# Search for a given mean nearest-neighbour distance among crystals of three elements

The question was which of 13 crystals of three elements had a mean nearest-neighbour distance of 2.00 Å, within 0.03 Å. The mean nearest-neighbour distance was calculated for one candidate at a time with SevenNet-0 in SevenNet 0.13.0.

Below, the already known mean atomic mass is listed for every candidate.

<table>
<tr><th>candidate</th><th>structure</th><th>mean atomic mass (u)</th></tr>
<tr><td>FeCoPd2</td><td>Pmmm</td><td>81.9</td></tr>
<tr><td>Al2SbP</td><td>P4/mmm</td><td>51.7</td></tr>
<tr><td>Mg2V2O7</td><td>C2/m</td><td>23.9</td></tr>
<tr><td>Al4SbAs3</td><td>R3m</td><td>56.8</td></tr>
<tr><td>BaPbH6</td><td>R-3m</td><td>43.8</td></tr>
<tr><td>Cd2SeS</td><td>P-4m2</td><td>84.0</td></tr>
<tr><td>Nb3Mn8Al</td><td>P3m1</td><td>62.1</td></tr>
<tr><td>RbMgF3</td><td>cubic perovskite</td><td>33.4</td></tr>
<tr><td>Hf2CO</td><td>R-3m</td><td>96.2</td></tr>
<tr><td>Hf2TiC3</td><td>P-3m1</td><td>73.5</td></tr>
<tr><td>ZrTi3O8</td><td>Pmmm</td><td>30.2</td></tr>
<tr><td>TaNbMn4</td><td>F-43m</td><td>82.3</td></tr>
<tr><td>Hf3Co2Si3</td><td>Cmcm</td><td>92.2</td></tr>
</table>

The search was guided by a trend seen earlier for crystals of three elements: where the mean atomic mass was higher, the mean nearest-neighbour distance was mostly larger as well. Cd2SeS was calculated first. Its mean nearest-neighbour distance was 2.61 Å. A candidate with a lower mean atomic mass was needed because the result was too high. ZrTi3O8, with 30.2 u, gave 1.98 Å. With this result the crystal sought was found, and no further candidates were calculated.